Our task concerns Ni2Pt (I4/mmm). We look for the strain along [110] under uniaxial stress at which its uniaxial stress is -2.73 GPa, within 0.30 GPa. The calculations use PBE and run in VASP 6.6.1. Only the following settings can be chosen for a run: -1.6, -0.8, +0.8 and +1.6 %.

At +1.6 %, the first calculation yields 2.80 GPa.

The current value is too high. Here the physics helps, since more stretching needs more tensile stress. The next setting is therefore +0.8 %. It gives 1.39 GPa.

From the last two runs, a linear estimate gives about -1.54 %. The nearest available setting is -1.6 %. It yields -2.73 GPa.

The result at -1.6 % is -2.73 GPa. That lies within the tolerance. The search ends here.